Goal: find, among 12 point defects in crystals that contain tantalum, a crystal whose substitution energy is 2.1 eV within 0.2 eV. Calculations use r2SCAN+D3(BJ) in the unnamed plane-wave code, one candidate at a time. From earlier runs, the distance to the site's neighbours of each candidate is as follows.

\begin{tabular}{lrrr}
\hline
candidate & crystal structure & defect & mean distance to neighbours (Å) \\
\hline
Hf4TaTe4S6 & P-3m1 & I-doped, cell of 60 atoms & 2.92 \\
TaMo3Se2S6 & Pm & Cl-doped, cell of 24 atoms & 2.50 \\
TiTaMo2S8 & Pmm2 & P-doped, cell of 48 atoms & 2.32 \\
LiTaO3 & R3c & Cd-doped, cell of 40 atoms & 2.34 \\
TaNbP2 & Imm2 & Si-doped, cell of 36 atoms & 2.56 \\
Ta2VO6 & P4\_2/mnm & S-doped, cell of 36 atoms & 2.31 \\
Ba2ScTaO6 & P4/mmm & N-doped, cell of 40 atoms & 1.98 \\
TaSn2Se4S2 & P3m1 & Cl-doped, cell of 36 atoms & 2.80 \\
MgTa2O6 & Pmn2\_1 & N-doped, cell of 36 atoms & 2.01 \\
TaSe2 & P6\_3/mmc & Cl-doped, cell of 36 atoms & 2.65 \\
Ta2Se3S & P3m1 & Br-doped, cell of 24 atoms & 2.72 \\
Ta2Si & I4/mcm & Mo-doped, cell of 24 atoms & 2.99 \\
\hline
\end{tabular}

Among point defects in crystals that contain tantalum, a larger distance to the site's neighbours has mostly gone with a lower substitution energy in earlier results, so the choice is made with that in mind.

The search starts with Br-doped Ta2Se3S, whose substitution energy comes out at −0.6 eV. With the value too low, Cd-doped LiTaO3 comes next for its smaller distance to the site's neighbours of 2.34 Å, and it gives 4.3 eV. The two most recent results, joined by a straight line, point to a distance to the site's neighbours of roughly 2.51 Å. Cl-doped TaMo3Se2S6, with 2.50 Å, is the nearest remaining candidate, and its calculation gave −0.5 eV. No crystal found for the target of 2.1 eV. According to the guiding rule and the results collected, a suitable crystal would have its distance to the site's neighbours somewhere from 2.34 Å to 2.50 Å. None of the remaining untried candidates has a distance to the site's neighbours in that window. Closest was Cd-doped LiTaO3, at 4.3 eV.